To find the shear strain between [100] and [010] at which Ni2PdPtGe4 (Pm) has a mean nearest-neighbour distance of 2.412 Å (within 0.001 Å), calculations were run with SevenNet-0 using SevenNet. The data set contains runs for 0, +1.5, +3 and +4.5 %, and for no other settings.

A first run is made at 0 %. It gives 2.416 Å. The search started at one end of the available settings. That first value is too high, so the remaining candidates all lie on one side, and +3 % comes next. Its result is 2.407 Å. Following a straight line through the two most recent runs, the target would be met at roughly +1.3 %. At +1.5 %, the nearest setting, the result is 2.412 Å. Since this falls within the tolerance, the search is complete.

All runs from this section appear in the table that follows, listed in the order they were made.

| strain (%) | mean nearest-neighbour distance (Å) |
|---|---|
| 0 | 2.416 |
| 3 | 2.407 |
| 1.5 | 2.412 |